**The band gap of crystals that contain selenium and selection of a candidate with the target value**

For a set of 9 crystals that contain selenium, a candidate with a band gap of 1.2 eV, within 0.1 eV, was sought. The calculations were performed with GPAW and HSE06@PBE, one candidate at a time. All calculations were performed on geometries previously relaxed with PBEsol. The mean atomic mass of each candidate, which is already known, is listed in the following table.

| candidate | mean atomic mass (u) |
|---|---|
| HgPb4SeS4 (Cm) | 124 |
| CdSe4S (Pmn2_1) | 77 |
| Ca4Te3Se (Pm-3m) | 78 |
| Cd6Te3Se2S (Pm) | 104 |
| Cd4Pb4SeS7 (Cm) | 99 |
| BaMoSe4 (I4_1/a) | 92 |
| CsBSe3 (P2_1/c) | 76 |
| Zn4Te3Se (P-43m) | 90 |
| Mg5CdTe5Se (Cm) | 79 |

Candidates were selected with the help of earlier results for crystals that contain selenium, which show that a higher mean atomic mass mostly coincides with a smaller band gap.

Initially, HgPb4SeS4 was calculated, and its band gap was found to be 1.0 eV. Since the value fell short of the target, Cd6Te3Se2S, with a lower mean atomic mass of 104 u, was calculated next, yielding 1.2 eV. This crystal matches the target of 1.2 eV within the tolerance and was accordingly taken as the result of the search.